Candidates are taken from 12 sheets that contain bromine and calculated one by one with GPAW at the HSE06@PBE level, until one has an electron affinity within 0.100 eV of 4.307 eV. Crystal structures were relaxed with PBE+D3(BJ) before these calculations.

The table lists the band gap of every candidate, taken from earlier calculations.

| candidate | form | band gap (eV) |
|---|---|---|
| CaHBr | 2 layers | 5.5 |
| InBrO | single layer | 3.5 |
| SbBr3 | single layer | 3.2 |
| Nb3Br8 | 2 layers | 0.3 |
| Mg2Br3Cl | 2 layers | 6.0 |
| HfBrN | 2 layers | 3.4 |
| MgBr2 | 3 layers | 5.8 |
| ZnGeBr6 | 2 layers | 2.4 |
| In2PBr | single layer | 0.6 |
| NbIBrO | 2 layers | 1.6 |
| NbAlBr2N2 | single layer | 2.4 |
| MgZnBr4 | 2 layers | 4.7 |

Trend used for selection, valid for sheets that contain bromine: a larger band gap usually goes with a smaller electron affinity, according to earlier results. The first candidate is HfBrN. Its electron affinity is 3.455 eV. Below target. A candidate with a smaller band gap is taken: NbIBrO, band gap = 1.6 eV, giving 4.197 eV. The result falls short of the target. The next choice, In2PBr, has a smaller band gap of 0.6 eV and gives 5.150 eV. The search ended without a match. Based on the results so far and the rule that guided the search, the wanted crystal should have a band gap between 0.6 eV and 1.6 eV. None of the untried candidates lies in that range. The closest result was that of NbIBrO, at 4.197 eV.